In this example we want to find the share of Sb replaced by As at which the mean nearest-neighbour distance of TiCoSb (half-Heusler) comes to 2.45 Å, within 0.01 Å. We answer this with calculations using PBEsol in the unnamed code. Only 0, 25, 50, 75 and 100 % are available as settings for the runs, and any answer must be chosen from among them.

The first run is made at 25 % and gives a value of 2.47 Å. So far the result is too high. With only one point we do not know which way the setting should move, so a second run at 50 % follows, giving 2.45 Å. The result lies within the tolerance, which means the search is finished. Reaching 2.45 Å took two runs.